## Zr3Ga2 (P4/mbm): adjusting biaxial strain in the (001) plane to reach a required mean nearest-neighbour distance

The task is to find the biaxial strain in the (001) plane at which Zr3Ga2 (P4/mbm) has a mean nearest-neighbour distance of 2.7054 Å, to within 0.0020 Å. Calculations with PBEsol, run in VASP 6.6.1, are used for this. Only the settings -1.5, -0.75, 0, +0.75 and +1.5 % can be computed.

We begin at 0 %, which yields 2.6891 Å. Result so far: too low. Physical basis for the next step: stretching a crystal usually moves its atoms apart. Next setting: +1.5 %, giving 2.7054 Å. The answer is therefore +1.5 %, which gives 2.7054 Å. The search required two runs.